The surface energy should be 0.7 J/m², within 0.1 J/m². Candidates: 12 films that contain gallium, calculated in turn with r2SCAN in the unnamed code.

Known mean nearest-neighbour distances of the candidates, from earlier calculations:

```
candidate           crystal structure    film  mean nearest-neighbour distance (Å)
Ga4CdBi4S(010)                    R3m   6.6 Å                                 2.63
Al2Ga3InSb6(10-10)               P31m  19.7 Å                                 2.66
SrAlGaSe4(101)                 P4/nbm   4.8 Å                                 2.49
ScGaCu2O4(11-20)                P-3m1   7.7 Å                                 1.87
GaAlP2(11-20)                    P3m1   5.8 Å                                 2.33
Ga2InB2Sb5(11-20)                 R3m   6.1 Å                                 2.35
Ti2GaC(10-10)                P6_3/mmc   5.3 Å                                 2.22
GaCuO2(11-20)                    R-3m   7.4 Å                                 1.86
InGaZnO4(11-20)                   R3m   6.7 Å                                 1.93
AlGa2N3(100)                     Imm2   4.7 Å                                 1.84
GaInN2(11-20)                    R-3m   6.3 Å                                 2.00
Al2GaInN4(100)                    I-4   4.5 Å                                 1.81
```

For films that contain gallium, earlier results link mean nearest-neighbour distance and surface energy: where the mean nearest-neighbour distance is larger, the surface energy is mostly lower. This sets the order of the search.

Starting with Ga2InB2Sb5(11-20): 0.3 J/m².

Below target. Next is Ti2GaC(10-10), with a smaller mean nearest-neighbour distance of 2.22 Å: 2.6 J/m².

A linear estimate puts the target at a mean nearest-neighbour distance of about 2.33 Å. GaAlP2(11-20) comes nearest with 2.33 Å and yields 0.9 J/m².

Outcome of the search: no match. By the guiding rule and the data, the wanted mean nearest-neighbour distance lies between 2.33 Å and 2.35 Å, and no untried candidate has a value between these two. Runs made: three runs. Closest value: 0.9 J/m², for GaAlP2(11-20).